Here is the question. At which biaxial strain in the (100) plane does the volume per atom of YB3O6 (Ibam) reach 9.7 Å³, within 0.1 Å³? We answer it with PET-OMat-S calculations in UPET. The catch is that runs exist for -2.4, -1.2, 0, +1.2 and +2.4 % and for nothing in between.

We start at 0 %. The result is 10.0 Å³. Right now we are too high. From physics, stretching a crystal usually gives it more volume. So the next run should use -1.2 %. That run gives 9.9 Å³.

Draw a straight line through the last two runs. It hits the target at about -3.6 %. The nearest setting we can use is -2.4 %, and it gives 9.7 Å³. That is close enough to the target. The search took three runs.

Below is the full list of runs. Each row is one run, in the order it was made.

| strain (%) | volume per atom (Å³) |
|---|---|
| 0 | 10.0 |
| -1.2 | 9.9 |
| -2.4 | 9.7 |